Looking through crystals that contain zirconium for the required band gap

I have 12 crystals that contain zirconium to choose from, and I want one with a band gap of 4.21 eV within 0.20 eV. I compute the band gap for one candidate at a time, with AM05 in Elk 10.4.9. I did not relax the structures in this step. They come from an earlier relaxation with PBE. For every candidate I already have the mean atomic mass, given in this table.

| candidate | structure | mean atomic mass (u) |
|---|---|---|
| ZrHfO4 | P-4m2 | 55.62 |
| ZrGeTe | P4/nmm | 97.15 |
| ZrHfC2 | R-3m | 73.43 |
| ZrTiO4 | P-4m2 | 33.85 |
| PbZrO3 | cubic perovskite | 69.28 |
| BaZrO3 | cubic perovskite | 55.31 |
| ZrSiO4 | F-43m | 30.55 |
| ZrO2 | fluorite | 41.07 |
| ZrS2 | P4_2/nmc | 51.78 |
| ZrNbN2 | P4/mmm | 53.04 |
| ZrSiTe | P4/nmm | 82.30 |
| ZrPbSeO2 | P4mm | 81.88 |

Earlier results for crystals that contain zirconium indicate that the band gap tends to be smaller when the mean atomic mass is higher, so I chose candidates with this in mind.

Starting with ZrPbSeO2, I get 2.19 eV for the band gap.

Since the result is too low, I moved to ZrHfO4, whose mean atomic mass is lower at 55.62 u. The result is 4.21 eV.

The calculation for ZrHfO4 gives 4.21 eV, which meets the target. I needed two runs.